Exercise: searching crystals of space group I4/mmm for a wanted volume per atom

We have 13 crystals of space group I4/mmm. We look for one with a volume per atom of 16.9 Å³, within 0.4 Å³. Each candidate is calculated separately with PBEsol, using the unnamed code. For every candidate we already know the mean atomic mass. The table gives it.

```
candidate   mean atomic mass (u)
Lu2NiO4                    67.52
LuRu2Si2                   86.66
Gd2BiO2                   111.10
CaPd2P2                    62.97
ZrPd7As2                   98.60
Fe2PdPt5                  149.19
Al4Co2RhRu                 53.72
MgPb2Te2Se                128.81
Ti2Pb3O7                   69.11
CePd2Si2                   81.83
ZrHf2TiN4                  69.01
Ag3Au                     130.15
Ta2Nb3CN4                  70.87
```

What do earlier results tell us? For crystals of space group I4/mmm, the volume per atom is mostly larger when the mean atomic mass is higher. We pick candidates with this in mind. First we calculate Al4Co2RhRu. This gives 12.2 Å³. The result lies below the target. So we turn to CePd2Si2, which has a higher mean atomic mass of 81.83 u. Its value is 17.1 Å³. The search ends here, since this crystal is the one we looked for.